Screening films with (10-10) faces that contain nickel by density of states near the Fermi level

Among 10 films with (10-10) faces that contain nickel, the search looks for a density of states near the Fermi level of 1.811 states/eV per atom, within 0.060 states/eV per atom. Each candidate receives its own calculation with PBE in the unnamed plane-wave code. The table below lists the mean nearest-neighbour distance for each candidate, taken from earlier calculations.

```
candidate           crystal structure    film  mean nearest-neighbour distance (Å)
Co2NiSi6(10-10)                 P-3m1  13.2 Å                               2.2926
NiPdSi(10-10)                   P-62m  16.0 Å                               2.3602
Ni(10-10)                         hcp   8.6 Å                               2.4354
AlNi(10-10)                      R-3m   8.7 Å                               2.4028
Ni3W2Si(10-10)               P6_3/mmc  12.3 Å                               2.4333
NiCu3Pt2(10-10)                 P-3m1   7.0 Å                               2.5219
Mn3Ga2InNi6(10-10)              P-3m1   7.2 Å                               2.4357
NiAu(10-10)                      R-3m   5.7 Å                               2.5368
NiPd5(10-10)                    P-3m1   7.2 Å                               2.6282
NiMoP2(10-10)                P6_3/mmc  11.6 Å                               2.3194
```

For films with (10-10) faces that contain nickel, earlier results link a larger mean nearest-neighbour distance to a higher density of states near the Fermi level in most cases. The choice of the next candidate follows this trend.

A calculation for NiMoP2(10-10), the first candidate, gives a density of states near the Fermi level of 0.455 states/eV per atom.

The result falls short of the target. The search moves to a larger mean nearest-neighbour distance and takes NiAu(10-10) (2.5368 Å), which gives 1.272 states/eV per atom.

Too low. A candidate with a larger mean nearest-neighbour distance follows, namely NiPd5(10-10) at 2.6282 Å, and yields 1.845 states/eV per atom.

This crystal is the one the search looks for, so the search stops here.